Finding the pressure at which BaSnO3 (R-3) reaches a target minimum direct gap

Calculations with rSCAN in VASP were used to determine the pressure at which BaSnO3 (R-3) attains a minimum direct gap of 4.28 eV, within 0.02 eV. For the geometries, we relied on an earlier relaxation with HSE06. Only the settings 0, 5, 10, 15 and 20 GPa are accessible in the present set of runs.

We started at 0 GPa, which gives 3.86 eV. 5 GPa was tried next, because the first run, made at the end of the range of settings, gave a value that was too low and left candidates on one side only. It gave 4.03 eV. That step was correct in direction but too short. At 15 GPa, further on, the result is 4.21 eV. Linear estimation from the last two results places the target near 18.9 GPa, so we ran 20 GPa, which yields 4.29 eV. Since this result is within the tolerance, no further runs were needed. In total, the search took four runs.